This section asks one question. What strain along [010] under uniaxial stress gives In5Sb3P2 (Imm2) a mean nearest-neighbour distance of 2.635 Å, within 0.001 Å? Runs with PBEsol in VASP settle it. We can compute results at -1, 0, +1 and +2 %, and at no other setting.

We start at +2 %. The result is 2.642 Å.
A value that is too high calls for a change of setting. Since stretching a crystal usually moves its atoms apart, the change went toward 0 %. This gave 2.635 Å.
This matches the target within the tolerance, so the search ends after two runs.